Matching a required density within crystals that contain sulfur

Which of 14 crystals that contain sulfur has a density of 6.01 g/cm³, within 0.20 g/cm³? Density is calculated for one candidate at a time with PET-MAD-S 1.6+D3(BJ) in UPET.

Mean atomic mass of the candidates, known in advance:

| candidate | mean atomic mass (u) |
|---|---|
| YAuS3 (C2/c) | 76.4 |
| ZnCu2SnSe3S (P1) | 72.5 |
| HfTiS4 (P-3m1) | 59.1 |
| Mg4Te2SeS (Amm2) | 57.9 |
| ZnBeGaCuS4 (I-4) | 42.0 |
| Sb2SeSI2 (P2_1/m) | 101.4 |
| Cd4Hg2TeS5 (P3m1) | 94.9 |
| CdHgTeS (R3m) | 118.2 |
| Al4Te2SeS (P3m1) | 59.3 |
| As2S3 (R-3m) | 49.2 |
| Sb4Se3SI4 (Pm) | 105.3 |
| W4SeS7 (R3m) | 86.6 |
| ZrSiS (P4/nmm) | 50.5 |
| W4Se7S (Cm) | 110.0 |

Among crystals that contain sulfur, a higher mean atomic mass has mostly gone with a higher density in earlier results, and the search uses this.

1. For YAuS3, the first candidate, the calculation gives 5.60 g/cm³.
2. The value is too low. Cd4Hg2TeS5, whose mean atomic mass is higher at 94.9 u, is calculated next and gives 5.93 g/cm³.

Search complete: this crystal meets 6.01 g/cm³.